# Search over thickness of a film with (110) faces for a wanted minimum direct gap of HgTe (zinc blende)

Calculations with PBEsol in VASP determine the thickness of a film with (110) faces that brings the minimum direct gap of HgTe (zinc blende) to 0.284 eV within 0.020 eV. Runs are possible only at 6.9, 9.2, 11.5 and 13.8 Å.

At 6.9 Å the value is 0.738 eV.
9.2 Å is tried next, as the first run, made at the outermost setting, came out too high and left settings on one side only. Result: 0.614 eV.
The step helped but not enough. Continuing to 11.5 Å gives 0.372 eV.
Still short of the target after a step the right way. At 13.8 Å, further on, the result is 0.272 eV.
That matches 0.284 eV within tolerance, and the search stops here, after four runs.

The table lists every run in the order performed.

```
thickness (Å)  minimum direct gap (eV)
6.9                              0.738
9.2                              0.614
11.5                             0.372
13.8                             0.272
```